We look for a volume per atom of 26.6 Å³, within 0.6 Å³, among 14 crystals that contain tellurium. The candidates are calculated one after the other with PBE, run in the unnamed code. The table below gives the mean atomic mass of each candidate, which is known in advance.

| candidate | structure | mean atomic mass (u) |
|---|---|---|
| In2SnTe2 | P4/mmm | 121 |
| ZrPdTe3 | P2_1/m | 116 |
| Cd2HgTe3 | P3m1 | 135 |
| CdTe | zinc blende | 120 |
| BiTe3 | P6/mmm | 148 |
| Pb4Te3Se | P4/mmm | 161 |
| Na3Te4 | P4/mmm | 83 |
| TiMoTe3 | P4/mmm | 105 |
| Sn2Te | CdI2 type | 122 |
| Sr2TeO | P-6m2 | 80 |
| Ge3Te2S | R-3m | 84 |
| HfTeSe5 | P3m1 | 100 |
| RbGa3Te2 | P6/mmm | 92 |
| HfMoTe6 | Fm-3m | 130 |

For crystals that contain tellurium, earlier results suggest a pattern. Where the mean atomic mass is higher, the volume per atom is mostly larger as well. We let this guide the search.

1. We start the search with HfMoTe6 and obtain 41.0 Å³.
2. The value is above the target. We therefore choose Sr2TeO, which has a lower mean atomic mass of 80 u, and obtain 26.9 Å³.

We are now within the tolerance, so this is the crystal the search was meant to find.